**Searching crystals of space group R-3c for a set shear modulus**

The task was to find, among 15 crystals of space group R-3c, one whose shear modulus was 53.2 GPa within 3.0 GPa. Candidates were calculated one at a time with SevenNet-0 in SevenNet.

Earlier calculations had given the formation energy for every candidate, as listed below.

| candidate | formation energy (eV/atom) |
|---|---|
| CuBiO3 | −0.8142 |
| Tl2O3 | −0.6833 |
| AgAu2Sn3 | −0.1388 |
| Y2O3 | −3.5443 |
| Ni3B | −0.1587 |
| NaNO3 | −0.9961 |
| Ga2O3 | −1.8514 |
| LaAlO3 | −3.3441 |
| Rb3CuO2 | −1.0077 |
| LiBiO3 | −1.2176 |
| ScInO3 | −2.4594 |
| LiTaO3 | −2.7332 |
| MgTiO3 | −2.8800 |
| NiAu2Sn3 | −0.1735 |
| CuIrO3 | −0.5984 |

Among crystals of space group R-3c, earlier results had shown that the shear modulus was mostly lower where the formation energy was higher. We used this to pick candidates.

The first candidate was Ga2O3, with a shear modulus of 76.4 GPa.

Too high: the next choice was NaNO3, whose formation energy was higher at −0.9961 eV/atom. The result was 11.9 GPa.

A linear estimate from the last two results gave a formation energy of about −1.5438 eV/atom. The closest remaining candidate was LiBiO3 (−1.2176 eV/atom), which gave 51.4 GPa.

That matched the target of 53.2 GPa, so the search stopped after three runs.